Calculations with SIESTA 5.4.2 at the WC level were carried out candidate by candidate to find which of 13 crystals of space group P3m1 has a minimum direct gap of 2.21 eV within 0.10 eV. All calculations were carried out on structures that had been relaxed beforehand using PBEsol.

The table below gives the known mean atomic mass for all candidates.

| candidate | mean atomic mass (u) |
|---|---|
| LaYGa2O6 | 46.3 |
| Al2GaN3 | 27.6 |
| ScAl4BN6 | 20.6 |
| YAl4BN6 | 24.3 |
| GaInN2 | 53.1 |
| AlGa7As8 | 69.7 |
| Y2GaN3 | 48.3 |
| LaYAl2O6 | 37.8 |
| Al3As2P | 43.6 |
| Y3AlN4 | 43.7 |
| GaAlAs2 | 61.6 |
| AlGa2AsP2 | 50.5 |
| LaYSc2O6 | 41.4 |

Among crystals of space group P3m1, a higher mean atomic mass has mostly gone with a smaller minimum direct gap in earlier results, and the choice of candidates is guided by this.

A first calculation for LaYGa2O6 gives 1.42 eV.

As the result is too low, LaYAl2O6 was taken next because of its lower mean atomic mass, 37.8 u, and it gives 2.84 eV.

A linear estimate from the last two results places the target near a mean atomic mass of 41.6 u. The closest remaining candidate is LaYSc2O6, with 41.4 u. It gives 3.40 eV.

For LaYSc2O6, the result moved away from the target rather than toward it, indicating that more than the mean atomic mass is at play. Being too high, this led us to a candidate with a higher mean atomic mass, namely Y3AlN4 (43.7 u), for which the calculation gives 2.07 eV.

The value lies below the target, and the next candidate, Al3As2P, has a lower mean atomic mass of 43.6 u. It yields 2.23 eV.

As this value agrees with 2.21 eV within the tolerance, this is the crystal sought, and the search ends here.